For PdPtSe4 (P2_1/c), I searched for the strain along [001] under uniaxial stress that sets its uniaxial stress to 2.823 GPa, within 0.300 GPa, using rev-vdW-DF2 in VASP 6.6.1. I could only run the calculations at -2, -1, +1 and +2 %, so the answer has to come from those settings.

At -1 %, the result is -1.675 GPa. So far the value was too low. It is well established that more stretching needs more tensile stress, so the next setting to try was +2 %, and it gave 2.698 GPa. This is within the tolerance, so the search is over.